This search looks among 9 single layers for one with an ionisation energy of 6.6 eV, within 0.1 eV. Candidates are calculated one by one with MS2 in GPAW. Earlier calculations give the band gap of each candidate. The table lists these values.

```
candidate,band gap (eV)
PtSe2,1.531
Cr2IBr3Cl2,2.465
SnI2,2.223
GaN,2.180
MoS2,1.706
WMoSe4,1.547
InS,2.306
PbS,1.801
WTe2,1.236
```

We choose candidates using a trend in earlier results for single layers. In these, the ionisation energy is mostly higher when the band gap is larger.

1. First, GaN is calculated. The result is 5.5 eV.
2. The result is below the target. The next choice is Cr2IBr3Cl2, with a larger band gap of 2.465 eV. It gives 6.8 eV.
3. Joining the last two results by a straight line points to a band gap near 2.421 eV. InS is nearest among those left, with 2.306 eV, and gives 6.6 eV.

The target of 6.6 eV is met by InS, with 6.6 eV, after three runs.